### Finding the biaxial strain in the (001) plane that gives CeO2 (fluorite) a chosen band gap

The target is a band gap of 1.85 eV for CeO2 (fluorite), within 0.01 eV, and the variable to adjust is the biaxial strain in the (001) plane. Each run was a calculation with PBE+D3 in GPAW. In practice, runs were possible at the following settings and no others: -1, -0.5, 0, +0.5 and +1 %.

Starting at 0 % gives a value of 1.88 eV. This is too high, and one run does not show which way to go, so a second run was made at +0.5 %. It gives 1.85 eV. This is close enough to 1.85 eV to meet the tolerance, and so the search ended.